Candidates among sheets that contain tantalum for a required work function

Calculations with r2SCAN+D3(BJ) in VASP were performed for one candidate at a time, in order to identify among 11 sheets that contain tantalum one whose work function is 6.11 eV, within 0.06 eV.

For each candidate, the mean nearest-neighbour distance is known from previous calculations and is shown in the table below.

\begin{tabular}{lrr}
\hline
candidate & form & mean nearest-neighbour distance (Å) \\
\hline
TaPtTe5 & 2 layers & 2.7219 \\
TaSn3Se8 & single layer & 2.6461 \\
HfTaTe2S2 & single layer & 2.5962 \\
TaIrTe4 & 2 layers & 2.6937 \\
TaMoSe4 & single layer & 2.5533 \\
TaS2 & parallel, S over a hollow & 2.4678 \\
TaMoS4 & single layer & 2.4251 \\
TaWS4 & single layer & 2.4233 \\
TaWMo2S8 & single layer & 2.4075 \\
TaSnS4 & 2 layers & 2.4817 \\
HfTaTe4 & 2 layers & 2.8187 \\
\hline
\end{tabular}

For sheets that contain tantalum, earlier results indicate that the work function is mostly smaller where the mean nearest-neighbour distance is larger. This was taken into account when the candidates were chosen. The first candidate is TaMoSe4, whose work function was calculated as 5.60 eV. This result is too low, so a candidate with a smaller mean nearest-neighbour distance was taken next: TaMoS4, with a mean nearest-neighbour distance of 2.4251 Å. It gave 6.09 eV. The search was accordingly concluded, this crystal being the one that was looked for.